The aim is to find the strain along [110] under uniaxial stress at which the band gap of MgSiN2 (I-42d) reaches 3.534 eV, to within 0.005 eV. Calculations with PBE in Quantum ESPRESSO 7.5 are used for this. The geometries used were relaxed with PBEsol in advance. The choice of setting is confined to 0, +1, +2 and +3 %.

A first run at 0 % yields 3.520 eV. Because the opening run sat at an extreme of the range and fell short, the search can move in one direction only. +2 % is next and yields 3.578 eV. The results at 0 % and +2 % lie either side of the target, so +1 % comes next. It returns 3.546 eV. The target of 3.534 eV sits between the results for 0 % and +1 %, two neighbouring settings, and neither is close enough. +1 % gives the nearer value, 3.546 eV. A linear fit between the two suggests about +0.5 %.